Searching among crystals of space group P-3m1 for a given maximum atomic spin moment

Among 14 crystals of space group P-3m1, we look for one whose maximum atomic spin moment comes to 0.82 μB, allowing 0.10 μB. The maximum atomic spin moment is obtained with PBE in GPAW, candidate by candidate. For the structures themselves, a prior relaxation with PBEsol was used. As a starting point, the density of states near the Fermi level of each candidate is taken from earlier calculations and shown in the table.

```
candidate	DOS within 0.2 eV of the Fermi level (states/eV per atom)
SrMn2As2	0.36
YScMn2O6	0.13
MnPdTe2	0.51
CrPtTe2	0.64
MnFeTe2	0.59
CoNiPd	1.21
Co2Cu	0.72
Fe3Co2Ni	1.19
CrPtTe4	0.30
CaMn2S3	0.35
Ni2Pt	1.52
CaMn2Se3	0.23
CoCu	0.56
MnFe3Co2	0.95
```

Among crystals of space group P-3m1, a higher density of states near the Fermi level has mostly gone together with a smaller maximum atomic spin moment in earlier results, and the search makes use of this.

The first candidate is CoNiPd, whose maximum atomic spin moment comes out at 1.82 μB.

Since the value exceeds the target, the search moves to Ni2Pt, whose density of states near the Fermi level of 1.52 states/eV per atom is higher. Its result is 0.78 μB.

Since this falls within the tolerance, the search is complete and this crystal is the answer.